### Crystals that contain niobium selected by effective electron mass

Among 8 crystals that contain niobium, one with an effective electron mass of 0.61 mₑ within 0.04 mₑ is sought. Candidates are calculated one after another using r2SCAN in VASP 6.6.1. The band gap of every candidate is known from earlier calculations and is given in the following table.

```
candidate      structure  band gap (eV)
NbFeP       half-Heusler           0.72
CsKNb2O6          P4/mmm           1.79
Y2TaNbO8            Immm           2.77
ZrHfNbAlO8           I-4           3.38
Li2TaNbO6           P4/m           2.49
Ca2YNbO6              Cc           3.80
KLiNb2O6              R3           3.25
NbInO4              Cmmm           2.50
```

In earlier work on crystals that contain niobium, crystals with a larger band gap were mostly found to have a larger effective electron mass. The search uses this tendency to select candidates. The first candidate is KLiNb2O6, with an effective electron mass of 1.08 mₑ. As the result exceeds the target, the next candidate has a smaller band gap. This is Y2TaNbO8, at 2.77 eV, which gives 1.08 mₑ. This is too high, so a crystal with a smaller band gap is taken next: Li2TaNbO6, whose band gap is 2.49 eV. It gives 0.48 mₑ. A linear estimate from the last two results puts the target near a band gap of 2.55 eV. The nearest remaining candidate is NbInO4, at 2.50 eV, which yields 0.72 mₑ. The search ended without a match. The results so far and the rule that guided the search place the wanted crystal at a band gap between 2.49 eV and 2.50 eV, but none of the untried candidates lies in that range. The closest result was that of NbInO4, at 0.72 mₑ.